We search 13 crystals of space group Cmc2_1 for a band gap of 1.127 eV, within 0.100 eV. Candidates are calculated one by one with PBEsol in SIESTA 5.4.2.

The mean nearest-neighbour distance of every candidate is known from earlier calculations. The table lists them.

```
candidate  mean nearest-neighbour distance (Å)
Na2SiO3                                   1.85
Na2GeO3                                   1.95
WP2                                       2.27
ScIn2N3                                   2.12
K2S3                                      2.53
Li2SnO3                                   1.95
Al4CO4                                    1.82
Ga4CO4                                    1.89
MgZnCd2O4                                 2.03
Li2SnS3                                   2.40
Al3P2N                                    2.08
Na2S3                                     2.43
Ag2GeS3                                   2.32
```

In crystals of space group Cmc2_1, a larger mean nearest-neighbour distance tends to come with a smaller band gap. Earlier results show this, and it steers the next pick.

Starting with Na2SiO3, we obtain 3.919 eV.

That is too high. So we take a crystal with a larger mean nearest-neighbour distance: Li2SnS3, at 2.40 Å. It gives 2.053 eV.

Since the value is too high, the next candidate has a larger mean nearest-neighbour distance. That is K2S3, with 2.53 Å. Its result is 1.156 eV.

That matches the target of 1.127 eV. The search ends here.